At which strain along [100] under uniaxial stress does the density of KLaTi2O6 (P4/mmm) reach 4.98 g/cm³, within 0.01 g/cm³? We answer this with PET-OMat-S calculations in UPET. Calculations are available only at -3, -1.5, 0, +1.5 and +3 %.

The first run, at 0 %, gives 5.03 g/cm³. With the value too high, the next step follows from physics: stretching a crystal usually lowers its density. Hence +1.5 %, giving 4.99 g/cm³. This is within tolerance of the target, and no further runs are needed.